Goal: among 12 crystals that contain gallium, find one whose effective hole mass is 0.432 mₑ within 0.006 mₑ. Calculations use GLLB-SC in GPAW, one crystal at a time. Before the calculations, the structures were relaxed with r2SCAN+D3(BJ). Earlier calculations give the band gap of each candidate. They are listed below.

```
candidate  structure  band gap (eV)
Ga2TeSe       P6_3mc          1.094
Ga8TeSe6S         Cm          1.598
GaSe           P-6m2          1.755
Ga4TeSe3        P2/m          1.369
Ga2SeS          P3m1          2.249
Ga3InSe4          Cm          1.425
GaSe          P6_3mc          1.736
GaIn3Se4        P3m1          0.974
GaS            P-6m2          2.738
GaInSe2        P-6m2          1.270
Ga4Se3S           Cm          2.010
GaInSe2         P3m1          1.174
```

In crystals that contain gallium, a larger effective hole mass mostly goes with a larger band gap, according to earlier results. This guides the search. For GaSe (P-6m2), the first candidate, the effective hole mass is 0.329 mₑ. Below target. GaS has a larger band gap, 2.738 eV, and gives 0.530 mₑ. A straight line through the last two results puts the target at a band gap of about 2.259 eV. Of the remaining crystals, Ga2SeS comes nearest (2.249 eV). It gives 0.435 mₑ. That matches 0.432 mₑ. The search ends after three runs.